## Searching crystals of three elements for a wanted minimum direct gap

The task was to find a crystal with a minimum direct gap of 1.259 eV, within 0.070 eV, among 12 crystals of three elements. Calculations used PBE+D3(BJ) in Quantum ESPRESSO 7.5, one crystal after another. Earlier calculations gave the formation energy of each candidate. The table lists them.

| candidate | structure | formation energy (eV/atom) |
|---|---|---|
| BiSeBr | Pnma | -0.66 |
| PbBi6Se10 | R-3m | -0.42 |
| SiPbCl6 | P312 | -1.16 |
| MgSn3O4 | Pmm2 | -1.53 |
| SiPBr | Ima2 | -0.09 |
| BiTeI | P3m1 | -0.51 |
| Al3B5N8 | Pm | -0.85 |
| SnPbCl6 | R3 | -1.16 |
| ZnHgCl4 | P-4m2 | -0.92 |
| Ga2SeS | P-3m1 | -0.63 |
| Mg3SeS2 | P-3m1 | -1.50 |
| Si3CO8 | Cmmm | -1.79 |

The choice followed earlier results for crystals of three elements. In these, the minimum direct gap was mostly smaller where the formation energy was higher. We started with MgSn3O4. It gave 1.846 eV. This was too high. We picked SnPbCl6, with a higher formation energy of -1.16 eV/atom. The result was 2.611 eV. The value for SnPbCl6 went the wrong way. Formation energy did not explain everything. We kept searching. As the value exceeds the target, a candidate with a higher formation energy is chosen, namely BiTeI (-0.51 eV/atom), which yields 1.141 eV. The linear estimate gave a formation energy of about -0.56 eV/atom. Ga2SeS, at -0.63 eV/atom, was the nearest candidate left. Its result was 1.189 eV. This was the crystal we were looking for. The search stopped.